## Pt6Si2Ge (Fmmm): adjusting biaxial strain in the (001) plane to reach a set density

The density of Pt6Si2Ge (Fmmm) should come to 14.917 g/cm³, within 0.020 g/cm³. The biaxial strain in the (001) plane that achieves this is sought with PBEsol in GPAW 26.7.0. The available settings are -0.8, 0, +0.8 and +1.6 %, and nothing in between can be run.

A first calculation at 0 % returns 15.246 g/cm³.

So far the result is too high, and stretching a crystal usually lowers its density. That points to +0.8 %, which gives 15.081 g/cm³.

Drawing a straight line through the last two results puts the target at about +1.60 %. The run at +1.6 %, the nearest setting, gives 14.917 g/cm³.

That is within the tolerance of the target, so the search ends.